We want to find, among 12 crystals of two elements, a crystal with a Drude plasma energy of 6.67 eV, allowing 0.10 eV either way. The Drude plasma energy is calculated for one candidate after another with r2SCAN+rVV10 in the unnamed plane-wave code.

The following table collects the volume per atom of each candidate from earlier calculations.

```
candidate  structure  volume per atom (Å³)
AgSn2           R-3m                  24.9
Al2Cu         P2_1/m                  14.1
AgPd          P4/nmm                  15.7
CoSi2       fluorite                  12.5
Al2Ni         P2_1/m                  13.2
InNi3         I4/mmm                  12.5
LiPd       CsCl type                  12.8
CoW           P4/mmm                  12.7
AlPd       CsCl type                  14.1
AuSn2           R-3m                  24.6
CuW           P4/mmm                  13.6
Al5Ni           C2/m                  14.4
```

When we look at earlier results for crystals of two elements, a larger volume per atom tends to go with a higher Drude plasma energy. That gives us a sensible way to choose. The first candidate is AlPd, and its Drude plasma energy comes out as 8.31 eV. The result is above the target. Following the rule of thumb, we move to a smaller volume per atom and choose CoSi2 (12.5 Å³), which gives 6.57 eV. This is within the tolerance of the target, so this crystal is the one we were looking for.